Here's a search for the pressure at which LiInPI (R3m) has a volume per atom of 23.918 Å³ (tolerance 0.070 Å³). All runs are PBEsol, done in VASP. Only 0, 0.5, 1 and 2 GPa are available as settings for the runs, so intermediate values can't be checked directly.

The first setting tried is 2 GPa, which gives 22.903 Å³. As the value is too low and pressure lowers the volume per atom, the search shifts to 1 GPa. That run gave 23.556 Å³. Drawing a straight line through the last two results puts the target at roughly 0.45 GPa. The closest available setting, 0.5 GPa, gives 23.943 Å³. This one is inside the tolerance, which ends the search.